## Selecting by band gap from a set of crystals that contain silicon

The task is to find, among 10 crystals that contain silicon, one whose band gap is 1.92 eV to within 0.08 eV. Each candidate is calculated in turn with HSE06 in the unnamed plane-wave code. The atomic positions and cell shapes come from an earlier relaxation with r2SCAN. The table below lists the candidates with their mean atomic mass, which is already known.

```
candidate           mean atomic mass (u)
CdSiAs2 (I-42d)                       73
SiGe (zinc blende)                    50
BaPdSiGe2 (I4mm)                      83
Pt2Si (I4/mmm)                       139
Ti3SiC2 (P6_3/mmc)                    33
MoSi2 (P6_222)                        51
TaSiC2 (P6_3mc)                       58
VMoSiGe3 (Cm)                         65
AgSiBO4 (I-4)                         30
TiFe2Si (Heusler)                     47
```

Since earlier results for crystals that contain silicon show the band gap mostly falling as the mean atomic mass rises, we choose candidates with this in mind.

1. Our first choice is TaSiC2, which gives 0.00 eV.
2. The result is below the target. The next candidate should have a lower mean atomic mass, so we take AgSiBO4 (30 u) and obtain 4.45 eV.
3. From a straight line through the last two results we estimate a mean atomic mass of 46 u. The nearest candidate left is TiFe2Si, with 47 u, giving 1.93 eV.

This crystal meets the requirement, and we stop here after three runs.